At which volume per atom does the pressure of PbSe (zinc blende) reach -0.7 GPa, within 0.2 GPa? LDA calculations in the unnamed plane-wave code answer this. Calculations are available only at 33.439, 37.656, 38.933, 39.238 and 40.114 Å³.

Starting at 39.238 Å³, the run gives -1.3 GPa. The current result is too low, and a smaller volume means a higher pressure. The search therefore moves to 37.656 Å³. This gives 0.0 GPa. The last two results, joined by a straight line, point to about 38.51 Å³. At 38.933 Å³, the nearest setting, the result is -1.2 GPa. The search ends without a setting that satisfies the tolerance. The results for the neighbours 37.656 Å³ and 38.933 Å³ lie on either side of -0.7 GPa. The better of the two is 38.933 Å³, at -1.2 GPa. Linear interpolation between them suggests a setting of about 38.40 Å³.

All runs described above are listed below in the order in which they were made.

```
volume per atom (Å³),pressure (GPa)
39.238,-1.3
37.656,0.0
38.933,-1.2
```